## Finding the biaxial strain in the (0001) plane that gives Li2ZrN2 (P-3m1) a set density

For Li2ZrN2 (P-3m1), we search for the biaxial strain in the (0001) plane that brings the density to 4.467 g/cm³. A result within 0.010 g/cm³ counts as a match. The method is r2SCAN, and the program is VASP. Only the following settings are possible for the runs: -1.6, -0.8, 0, +0.8 and +1.6 %.

The first run is at 0 %. It gives 4.369 g/cm³.

The value so far is too low. We know that stretching a crystal usually lowers its density. So the next run used -0.8 %. It gave 4.417 g/cm³.

A linear estimate from the last two runs gives about -1.63 %. The closest setting we have is -1.6 %. The run there gives 4.470 g/cm³.

This is within the tolerance of the target, so the search ends.